The goal is a minimum direct gap of 0.28 eV for GeBiTe3 (P-31m), give or take 0.04 eV. The question is what number of layers gets there. We use rVV10 calculations in VASP 6.6.1 to find out. Runs were possible at a fixed set of settings only. These were 1, 2, 3 and 4 layers.

We start at 1 layer. The result is 1.09 eV. The first run sat at one end of the range of settings, and its value was too high. That leaves only settings on one side. The next run uses 3 layers. It gives 0.43 eV. That step went the right way but not far enough. So we go on to 4 layers. It gives 0.29 eV. The target is reached, and the search ends after three runs.

Here are all the runs from this search, in the order they were carried out.

```
layers  minimum direct gap (eV)
1                          1.09
3                          0.43
4                          0.29
```